## Finding a set band gap among crystals with the wurtzite structure

This entry searches 13 crystals with the wurtzite structure for one with a band gap of 6.225 eV, within 0.200 eV. Candidates are calculated one by one with PBE0 in VASP. Relaxation of the structures was done earlier, with PBEsol. The mean atomic mass is known for all candidates and is given here.

```
candidate	mean atomic mass (u)
ZnTe	96.5
LiI	66.9
BN	12.4
GaN	41.9
CdS	72.2
GaP	50.3
BP	20.9
MgSe	51.6
AlN	20.5
HgTe	164.1
InP	72.9
AgI	117.4
CuI	95.2
```

For crystals with the wurtzite structure, earlier results indicate that the band gap is mostly smaller where the mean atomic mass is higher. The search uses this to decide which candidate to try.

1. Starting with InP gives a band gap of 2.196 eV.
2. The result is below the target. BN has a lower mean atomic mass (12.4 u) and is tried next. It gives 7.292 eV.
3. Linear estimate: a mean atomic mass of about 25.1 u. Nearest remaining candidate: BP, with 20.9 u. Result: 2.364 eV.
4. That is too low. So the next candidate has a lower mean atomic mass: AlN, with 20.5 u. It gives 6.282 eV.

AlN gives 6.282 eV, which meets the target. Total: four runs.